For Cu2ZnSnS4 (I-4), the mean nearest-neighbour distance is to be brought to 2.3299 Å, within 0.0010 Å, by varying the biaxial strain in the (001) plane. Calculations with r2SCAN in the unnamed plane-wave code supply the values. Calculations are available only at 0, +1.2, +2.4 and +3.6 %.

Run one is made at +2.4 % and gives 2.3381 Å. It is established that stretching a crystal usually moves its atoms apart. With the value so far too high, the search continues at 0 %. The result is 2.3223 Å.

The last two runs, joined by a straight line, meet the target near +1.2 %. Of the available settings, +1.2 % is closest. It gives 2.3301 Å. This is within the tolerance, and the search ends.

All runs are collected in the following table, in chronological order.

| strain (%) | mean nearest-neighbour distance (Å) |
|---|---|
| 2.4 | 2.3381 |
| 0 | 2.3223 |
| 1.2 | 2.3301 |